**Share of Ru replaced by Au that gives Ru (hcp) the wanted lattice parameter a**

At which share of Ru replaced by Au does the lattice parameter a of Ru (hcp) come to 2.7333 Å? The answer is found by calculations with GFN1-xTB in tblite 0.8.0. A deviation of up to 0.0005 Å is accepted. Only the settings 0, 2.78, 4.17 and 6.25 % are available for runs.

Run one uses 6.25 %. It yields 2.7426 Å. An extreme setting was used first. Its result is too high. This leaves the settings on one side only. The workflow selects 4.17 % from them and obtains 2.7390 Å. A linear estimate from the last two runs puts the target near 0.9 %. The closest setting that can be used is 0 %. It gives 2.7330 Å. The target of 2.7333 Å is reached within the tolerance. The search stops after three runs.